Among 12 crystals that contain aluminium, the target is a band gap of 0.768 eV to within 0.060 eV. Calculations use PBEsol in GPAW with local orbitals and treat one candidate at a time. The following table gives the known mean atomic mass of every candidate.

\begin{tabular}{lr}
\hline
candidate & mean atomic mass (u) \\
\hline
Al4Sb3As (P-43m) & 68.5 \\
AlIn2SbAs2 (P3m1) & 88.0 \\
AlCuO2 (P6\_3/mmc) & 30.6 \\
AlAs (zinc blende) & 51.0 \\
Al6Sb5As (Cm) & 70.5 \\
ScAlGaInSe6 (R3) & 73.0 \\
AlInSbAs (P3m1) & 84.6 \\
Al4Sb3P (I-42m) & 63.0 \\
AlInP2 (Pmc2\_1) & 50.9 \\
BaAlSiH (P3m1) & 48.4 \\
Al2CoCu (P4/mmm) & 44.1 \\
AlGa3In2As6 (C222) & 76.3 \\
\hline
\end{tabular}

Among crystals that contain aluminium, a higher mean atomic mass has mostly gone with a smaller band gap in earlier results, and the search uses this as a guide.

1. The first candidate is Al6Sb5As, with a band gap of 0.933 eV.
2. The result exceeds the target. Moving to a higher mean atomic mass, we take AlGa3In2As6 (76.3 u), which gives 0.285 eV.
3. From a straight line through the last two points, the target lies at a mean atomic mass of about 72.0 u, so ScAlGaInSe6, the nearest remaining candidate at 73.0 u, is next and gives 0.733 eV.

This is the crystal the search was looking for.